This entry determines the biaxial strain in the (010) plane at which CdHgTeSe (Pmm2) attains a density of 7.18 g/cm³, within a tolerance of 0.02 g/cm³. The calculations use PBEsol and were run in VASP. Calculations can be performed only at the following settings: -4.5, -3, -1.5 and 0 %.

The first run, at 0 %, gives 6.86 g/cm³. The next run uses -3 % and gives 7.07 g/cm³. This setting was chosen because the value so far was too low, and stretching a crystal usually lowers its density.

A linear estimate from the last two results places the target near -4.6 %. The run is therefore made at -4.5 %, the closest setting available, and yields 7.18 g/cm³. The deviation from the target is within the tolerance, and the search ends here.

A complete list of the runs, arranged in the order in which they were made, is given below.

```
strain (%),density (g/cm³)
0,6.86
-3,7.07
-4.5,7.18
```